The question considered is which strain along [001] under uniaxial stress brings the volume per atom of ZrV (CsCl type) to 18.477 Å³, with a tolerance of 0.020 Å³. It is answered by MACE-MPA-0 calculations in MACE 0.3.16. Results exist for the settings -1.2, 0, +1.2 and +2.4 % only. Intermediate settings were not computed.

Starting at 0 %, the value obtained is 18.511 Å³. As stretching a crystal usually gives it more volume, and the value obtained so far was too high, the search continued with -1.2 %. The result was 18.433 Å³. The search ends without a match. Settings -1.2 % and 0 % are neighbours, and their results bracket 18.477 Å³, yet both fall outside the tolerance. Linear interpolation places the target at roughly -0.5 %. The nearest result is that of 0 %, namely 18.511 Å³.